Question: at which biaxial strain in the (0001) plane does the maximum zone-centre phonon frequency without LO shift of YSi2 (P6/mmm) reach 394.30 cm⁻¹, within 3.00 cm⁻¹? Calculations with PBEsol in Quantum ESPRESSO are used to answer it. Only the settings 0, +1, +2 and +3 % are accessible to the calculations.

At 0 %, the first calculation yields 418.25 cm⁻¹.

Because the starting setting lies at the edge of the range and its result is too high, the remaining settings all lie on one side. Of these, +1 % is run next and yields 394.69 cm⁻¹.

This meets the target of 394.30 cm⁻¹ within the tolerance, and the search is complete after two runs.